Finding the biaxial strain in the (001) plane that sets the volume per atom of NiAs2 (Pnnm)

For NiAs2 (Pnnm) we seek the biaxial strain in the (001) plane that brings its volume per atom to 16.701 Å³, allowing a tolerance of 0.009 Å³. The calculations are run with MACE-MPA-0 in MACE 0.3.16. Runs are available at 0, +0.8, +1.6 and +2.4 % only, so the answer must be sought among these settings.

The first run, at 0 %, gives 16.631 Å³. Our value is too low at this stage. Since stretching a crystal usually gives it more volume, the next setting to try is +1.6 %, and it gives 16.759 Å³.

Drawing a straight line through the two most recent results, we expect the target near +0.88 %. We therefore run at +0.8 %, the closest setting to hand, and obtain 16.700 Å³. That result is close enough to the target of 16.701 Å³, and the search ends after three runs.